The strain along [010] under uniaxial stress at which Al3As2P (Imm2) reaches a given mean nearest-neighbour distance

To find the strain along [010] under uniaxial stress at which Al3As2P (Imm2) has a mean nearest-neighbour distance of 2.4013 Å (within 0.0007 Å), calculations were run with PBEsol using Quantum ESPRESSO. The data set contains runs for -2, -1, 0, +1 and +2 %, and for no other settings.

At -2 %, the first calculation gives 2.3908 Å. Because stretching a crystal usually moves its atoms apart, a value that is too low tells us which side to search next. The next setting is 0 %, with a result of 2.3999 Å. Since the last step did not go far enough, +2 % is tried next, and it gives 2.4074 Å. With the target somewhere between the results at 0 % and +2 %, the next setting is +1 %, and the result is 2.4036 Å. The search stops here without a setting that fits. The neighbouring settings 0 % and +1 % give results on both sides of 2.4013 Å, but both are outside the tolerance. The closer of the two is 0 %, with 2.3999 Å. A straight line between them suggests about +0.4 % as the point where the target would be met.